# Crystal selection by ionisation energy among films that contain nitrogen

This search determines which of 11 films that contain nitrogen reaches an ionisation energy of 4.168 eV within 0.100 eV. The ionisation energy is obtained with PBE in GPAW 26.7.0, for one candidate per run.

For each candidate, the mean nearest-neighbour distance from earlier calculations is as follows.

| candidate | crystal structure | film | mean nearest-neighbour distance (Å) |
|---|---|---|---|
| Sc2AlN3(10-10) | P-3m1 | 8.1 Å | 2.010 |
| WSiN2(11-20) | P3m1 | 4.3 Å | 1.845 |
| SiGeN2O(100) | P2_1 | 9.7 Å | 1.700 |
| BN(110) | zinc blende | 6.4 Å | 1.512 |
| MgSiN2(100) | Pna2_1 | 5.3 Å | 1.755 |
| AlWN2(11-20) | P3m1 | 6.0 Å | 1.886 |
| ZnGeN2(11-20) | P3m1 | 8.0 Å | 1.876 |
| Nb3N5(001) | Cmcm | 10.3 Å | 1.941 |
| NaGeN(11-20) | P6_3mc | 4.7 Å | 2.027 |
| MgGeN2(11-20) | P3m1 | 4.9 Å | 1.871 |
| Si2N2O(010) | Cmc2_1 | 11.1 Å | 1.669 |

Selection rule, valid for films that contain nitrogen: a larger mean nearest-neighbour distance mostly indicates a lower ionisation energy, according to earlier results.

Starting with AlWN2(11-20), the calculation yields an ionisation energy of 3.830 eV. To raise the result, WSiN2(11-20) is chosen, whose mean nearest-neighbour distance is smaller (1.845 Å). Its value is 4.232 eV. This is the crystal that was looked for. No further candidates are examined.